The task is to find one of 8 crystals of space group R3m whose band gap is 2.155 eV, within 0.050 eV. The band gap is obtained from calculations with PBE0@PBE in GPAW 26.7.0, made for a single candidate at a time. The crystal structures used here had been relaxed beforehand with r2SCAN+D3(BJ). The table below lists the mean atomic mass, already known, for each of the candidates.

```
candidate	mean atomic mass (u)
CdSnS2	73.8
GaInSeS	73.9
GaInSe2	85.6
InSbTe2Se	114.2
GaSe	74.3
In2TeSe	109.1
Ga2SeS	62.6
W3MoS8	75.3
```

Earlier results for crystals of space group R3m show that those with a higher mean atomic mass mostly have a smaller band gap. This guides the choice among the candidates.

1. A first calculation, for Ga2SeS, gives 2.729 eV.
2. Since the result exceeds the target, we turn to a higher mean atomic mass and take GaSe, with 74.3 u, which gives 2.310 eV.
3. The last two results, read as a straight line, place the target at a mean atomic mass of about 78.6 u. This points to W3MoS8, the nearest of the remaining candidates at 75.3 u, which gives 2.154 eV.

The value lies within the tolerance, so this is the crystal the search was meant to find.